## Thickness of a film with (010) faces as a means of setting the density of states near the Fermi level of LaAu (Cmcm)

At which thickness of a film with (010) faces does the density of states near the Fermi level of LaAu (Cmcm) reach 1.021 states/eV per atom, within 0.010 states/eV per atom? Calculations with PBEsol in Quantum ESPRESSO are used to answer this. Calculations are available at 5.7, 11.4, 17 and 22.7 Å and at no other settings.

We begin at 5.7 Å, where the calculation yields 1.141 states/eV per atom. The first run was placed at one end of the range of settings, and its result came out too high. Only settings on one side are left to try, so the search moves to 17 Å, which gives 0.928 states/eV per atom. Bracketed by the runs at 5.7 Å and 17 Å, the target is to be sought between these settings. A run at 11.4 Å gives 1.024 states/eV per atom. Here the result agrees with the target of 1.021 states/eV per atom to within the tolerance, and the search closes after three runs.